We want the pressure at which Mo2C (Pbcn) has a density of 9.069 g/cm³, give or take 0.010 g/cm³. I used PBE in SIESTA to find it. The runs are limited to 0, 2.5, 5 and 7.5 GPa.

I started at 5 GPa. That gives 9.133 g/cm³. The current value is too high. The relevant fact here is that pressure raises the density. Following it, the next setting is 0 GPa. That run gives 8.989 g/cm³. The linear estimate from the last two runs is about 2.8 GPa. I used 2.5 GPa, the closest setting, and got 9.062 g/cm³. This is close enough to 9.069 g/cm³. The search ends after three runs.